At which biaxial strain in the (11-20) plane does the volume per atom of TiAl (WC type) come to 16.48 Å³, within 0.02 Å³? We answer this with PBEsol calculations in CP2K 2026.2. Only the following settings can be computed: -1.6, -0.8, 0, +0.8 and +1.6 %.

We start at 0 %. The result is 16.38 Å³. The value so far is too low. We know that stretching a crystal usually gives it more volume. The next setting is therefore +1.6 %. It gives 16.59 Å³.

Draw a straight line through the last two points. It meets the target near +0.76 %. At +0.8 %, the closest setting, we get 16.47 Å³. This matches the target of 16.48 Å³ within the tolerance. The search ends after three runs.

Below is the complete list of runs, in the order in which they were done.

| strain (%) | volume per atom (Å³) |
|---|---|
| 0 | 16.38 |
| 1.6 | 16.59 |
| 0.8 | 16.47 |